Using the unnamed code with r2SCAN, I determine at which biaxial strain in the plane normal to [001] the shortest interatomic distance of Si (diamond) is 2.347 Å, to within 0.001 Å. The protocol allows runs at -2.33, -1.74, -1.51, -1.04 and 0 % and at no other settings.

I start at −1.51 %. The result is 2.343 Å. So far the value is too low. It is known that stretching a crystal usually moves its atoms apart. I therefore choose 0 % as the next setting and obtain 2.357 Å. From a straight line through the last two results, I expect the target near −1.08 %. At −1.04 %, the nearest setting I can use, the result is 2.347 Å. This is within the tolerance, so I stop here.

The following table records each of the runs above, in the order in which they were made.

```json
[
  {"strain (%)": -1.51, "shortest distance (Å)": 2.343},
  {"strain (%)": 0, "shortest distance (Å)": 2.357},
  {"strain (%)": -1.04, "shortest distance (Å)": 2.347}
]
```